## Target mean nearest-neighbour distance of SiGe7 (P-43m) via control of biaxial strain in the (111) plane

This search determines the biaxial strain in the (111) plane that brings the mean nearest-neighbour distance of SiGe7 (P-43m) to 2.4124 Å, within 0.0020 Å. Calculations use Tersoff and are performed in LAMMPS 22 Jul 2025. Runs are available only at the following settings: -1.6, -0.8, 0, +0.8 and +1.6 %.

At 0 %, the calculated value is 2.4246 Å.

Because stretching a crystal usually moves its atoms apart, and the value obtained so far is too high, the search moves to -0.8 %. This run gives 2.4129 Å.

The search is terminated: the tolerance is satisfied after two runs.